Identifying which of the crystals that contain calcium meets a set maximum zone-centre phonon frequency without LO shift

This search looked for a crystal among 14 crystals that contain calcium whose maximum zone-centre phonon frequency without LO shift was 312 cm⁻¹ to within 20 cm⁻¹. Each candidate was calculated separately with PET-MAD-S 1.6 in UPET.

Values of mean atomic mass, available in advance for all candidates, are listed here.

```
candidate   structure  mean atomic mass (u)
Na2CaZnF6      P4/mmm                  26.5
CaCdBiF        P4/nmm                  95.1
CaTe        rock salt                  83.8
CaPb3Se2S2     P4/mmm                 110.5
CaScAgN2          R3m                  44.2
Ca3Ag3SbP2        P-6                  69.7
Ca4AsPI2         C2/m                  65.0
Ca2AuP           Cmcm                  77.0
CaSbBr           Fdd2                  80.6
SrCa2F6         P-3m1                  31.3
CaMgNF          I-4m2                  24.3
CaZn2Si2         Imm2                  45.4
CaMgCl4        P4/mmm                  34.4
CaAl4PbTe8       P422                  98.3
```

Earlier results for crystals that contain calcium showed that those with a higher mean atomic mass mostly had a lower maximum zone-centre phonon frequency without LO shift. This guided the choice of candidates.

1. The first calculation, for CaMgNF, gave 550 cm⁻¹.
2. Being too high, the value called for a crystal with a higher mean atomic mass. Ca2AuP, at 77.0 u, was chosen and gave 318 cm⁻¹.

Its result lay close enough to the target of 312 cm⁻¹, so this was the crystal that was looked for.